Screening of crystals of space group P4mm for a chosen band gap

Among 12 crystals of space group P4mm, one with a band gap of 1.100 eV, within 0.100 eV, was sought by calculating candidates in sequence with GPAW 26.7.0 and r2SCAN+D3(BJ). I list below the formation energy of the candidates, as known from earlier calculations.

```
candidate  formation energy (eV/atom)
ZnSn5O6                         -1.34
MgTiSe3                         -0.97
CuSnO2                          -0.87
CdSnO2                          -1.13
MgTiS3                          -1.29
ZnCu2SnO4                       -0.87
MgSn3O4                         -1.65
MgTiO3                          -2.98
Cu2TeS                          -0.14
Ca2H2BrCl                       -1.73
In2BiAs                         -0.03
CdSn5O6                         -1.28
```

The choice was guided by earlier results for crystals of space group P4mm, in which a higher formation energy mostly came with a smaller band gap. A first calculation for CdSnO2 gave 0.629 eV. With the result too low, a lower formation energy was called for, and ZnSn5O6 (-1.34 eV/atom) came next, giving 0.612 eV. ZnSn5O6 did not follow the expected trend, and its result lies further from the target. Factors other than the formation energy evidently play a part. As the result was below the target, the next candidate needed a lower formation energy. MgSn3O4, with -1.65 eV/atom, gave 1.157 eV. This crystal is the one that was sought, and the search ended after three runs.